The question is at which biaxial strain in the (0001) plane the band gap of Ba2SO (R-3m) reaches 2.05 eV, within 0.01 eV. I answered it with PBE+D3(BJ) calculations in CP2K. Runs are only possible at -1, 0, +1 and +2 %, so I'll stick to those.

My first run was at +1 %, which gives 2.11 eV. This is above the target, but one run isn't enough to know where to go, so the second run was at -1 %, giving 1.99 eV. A linear estimate from the last two runs gives roughly 0.0 %, so the next run was at 0 %, the closest I can do, with 2.06 eV. This is close enough to 2.05 eV, so no further runs were needed.